This section looks for the strain along [100] under uniaxial stress at which Al4CuPtIr2 (Pm) has a volume per atom of 14.337 Å³. A deviation of 0.008 Å³ is allowed. The calculations use PBE in VASP 6.6.1. The calculations can only be done at -2, -1, 0, +1 and +2 %.

At 0 %, the first run gives 14.389 Å³. So far the result is too high. Since stretching a crystal usually gives it more volume, the next setting should be -1 %. The run with -1 % gives 14.352 Å³. The value moved toward the target, but it did not reach it. So I went further, to -2 %. The result is 14.310 Å³. Between -2 % and -1 % there is no further setting. The target of 14.337 Å³ lies between their two results. Still, both are outside the tolerance. Of the two, -1 % comes closest with 14.352 Å³. A linear estimate gives about -1.4 % for the target.

The table below lists all runs described above, in the order they were made.

| strain (%) | volume per atom (Å³) |
|---|---|
| 0 | 14.389 |
| -1 | 14.352 |
| -2 | 14.310 |